**Adjusting biaxial strain in the (001) plane to reach a chosen product of resistivity and mean free path in TiAg (P4/nmm)**

Aim of this series: the biaxial strain in the (001) plane giving TiAg (P4/nmm) a product of resistivity and mean free path of 16.2 ×10⁻¹⁶ Ω m² within 0.2 ×10⁻¹⁶ Ω m², found from runs with PBEsol in the unnamed plane-wave code. Settings available for the runs: -1.5, 0, +1.5 and +3 %. Nothing in between could be run.

The series began at 0 %, with a result of 17.2 ×10⁻¹⁶ Ω m². Too high. With only one point the direction was not known, so a second run followed at −1.5 %, giving 16.2 ×10⁻¹⁶ Ω m². The result lay within the tolerance, so the search stopped there.